The question is at which biaxial strain in the (0001) plane the density of ReSnSe2S2 (P3m1) reaches 7.17 g/cm³, to within 0.01 g/cm³. We answer it by calculation with PBE+D3(BJ) in VASP 6.6.1. It is worth stating the constraint explicitly: the only settings available for runs are -3, -2, -1 and 0 %.

We begin at −3 % and obtain 7.23 g/cm³. The value so far is too high. Since stretching a crystal usually lowers its density, the next setting should lie on the side this indicates, and so we take −1 %, which gives 7.11 g/cm³.

From a linear estimate based on the last two runs, the target should lie near −2.0 %. The run at −2 %, as close as the settings allow, gives 7.17 g/cm³. That lies within the tolerance of the target, so the search ends here.